# Which share of S replaced by Se gives Mg2TeS (P-6m2) the band gap I wanted

To find the share of S replaced by Se that brings the band gap of Mg2TeS (P-6m2) to 1.022 eV (within 0.008 eV), I ran a series of LDA calculations in GPAW. I took the crystal structures from an earlier relaxation with PBE and did not relax them again. The only settings I can do runs at are 0, 33.3, 66.7 and 100 %.

First I tried 100 %. That gives 1.065 eV. With the first run placed at one end of the range of settings and its result too high, all remaining candidates lie on a single side. Among them, 33.3 % comes next, and it gives 0.970 eV. The straight line through the last two results hits the target around 70 %. The closest setting is 66.7 %, and that gives 1.027 eV. That meets the target within the tolerance, after three runs.